Among 13 films that contain calcium, one with a minimum direct gap of 1.2 eV, within 0.2 eV, is sought. Calculations use PBE in VASP, for one candidate at a time.

The mean nearest-neighbour distance of each candidate is known from earlier calculations. The values are listed below.

| candidate | crystal structure | film | mean nearest-neighbour distance (Å) |
|---|---|---|---|
| CaSO4(110) | F-43m | 6.0 Å | 1.610 |
| CaZn2As2(11-20) | P-3m1 | 8.4 Å | 2.593 |
| SrCa2Cl2F4(110) | – | 10 Å, Cl at the surface | 2.488 |
| KCaCO3F(11-20) | P-6m2 | 5.2 Å | 1.799 |
| SrCa2BiP(110) | P4/mmm | 6.1 Å | 2.915 |
| Ca2NCl(11-20) | P-3m1 | 7.2 Å | 2.388 |
| CaHfTeO2(100) | I4mm | 3.8 Å | 2.216 |
| CaMg2Bi2(0001) | P-3m1 | 15.2 Å | 2.983 |
| CaO(001) | rock salt | 9.7 Å | 2.368 |
| CaZrPN(11-20) | R3m | 5.3 Å | 2.267 |
| CaTi2O5(010) | Pmmn | 17.6 Å | 1.889 |
| SrCaTeS(11-20) | R3m | 6.6 Å | 2.910 |
| CaZrCu2Sn2(11-20) | R3m | 4.5 Å | 2.639 |

For films that contain calcium, a larger mean nearest-neighbour distance mostly goes with a smaller minimum direct gap. The search uses this trend to pick candidates.

We start with SrCa2Cl2F4(110). The calculated minimum direct gap is 5.5 eV. Too high. The next candidate should have a larger mean nearest-neighbour distance. CaMg2Bi2(0001), at 2.983 Å, gives 0.5 eV. From the last two results, a linear estimate gives a mean nearest-neighbour distance of about 2.914 Å. Among the remaining crystals, SrCa2BiP(110) is nearest, at 2.915 Å. The calculation gives 0.9 eV. Too low. The next candidate should have a smaller mean nearest-neighbour distance. SrCaTeS(11-20), at 2.910 Å, gives 1.3 eV. This is the crystal that was sought.